Which of these 10 films with (100) faces has an electron affinity of 4.2 eV, within 0.1 eV? We calculate the electron affinity with LAK in VASP 6.6.1, one candidate at a time. Keep in mind that the structures were not relaxed with the same method: the relaxation was done with PBEsol. For each candidate, the band gap is known from previous calculations. We list these values first.

| candidate | crystal structure | film | band gap (eV) |
|---|---|---|---|
| Al2O3(100) | – | 12 Å, Al at the surface | 5.30 |
| NaNO2(100) | Imm2 | 3.5 Å | 3.37 |
| BaIF(100) | P4/nmm | 13.8 Å | 4.31 |
| SiO2(100) | rutile | 12.6 Å | 5.62 |
| Li3ICl2(100) | I4/mmm | 11.6 Å | 3.67 |
| LaCuSeO(100) | P4/nmm | 6.0 Å | 1.14 |
| In2TeS(100) | Pmn2_1 | 8.4 Å | 1.17 |
| Al3BiAs2(100) | I-4m2 | 8.3 Å | 0.75 |
| TiSiO4(100) | Cmmm | 12.5 Å | 1.80 |
| Zn5TeSeS3(100) | Imm2 | 3.9 Å | 2.21 |

Among films with (100) faces, a larger band gap has mostly gone with a smaller electron affinity in earlier results. This tells us where to look first.

1. Our first calculation is for NaNO2(100), with a result of 2.8 eV.
2. To bring the result up, we pick a crystal with a smaller band gap, namely TiSiO4(100) at 1.80 eV. The calculation gives 6.2 eV.
3. Drawing a straight line through the two latest results, we expect the target at a band gap of about 2.72 eV. We take Zn5TeSeS3(100), at 2.21 eV, and obtain 3.0 eV.

After three runs, the search ends without a match. The results so far, together with the rule that guided the search, place the wanted crystal at a band gap between 1.80 eV and 2.21 eV, but none of the untried candidates falls in that range. The closest result was that of Zn5TeSeS3(100), at 3.0 eV.